The task here is to find the biaxial strain in the (001) plane at which Ga2HgSe4 (I-4) has a mean nearest-neighbour distance of 2.4629 Å, allowing 0.0006 Å either way. The calculations use r2SCAN in VASP 6.6.1. For this question, I am limited to -2, -1, 0, +1 and +2 %.

At 0 % the calculation gives 2.4597 Å. My result is too low at this point. Since stretching a crystal usually moves its atoms apart, the next setting should be +2 %. It gives 2.4650 Å. A straight line through the last two runs reaches the target at about +1.2 %. The nearest setting available is +1 %, which gives 2.4630 Å. This is within the tolerance, so the search ends here.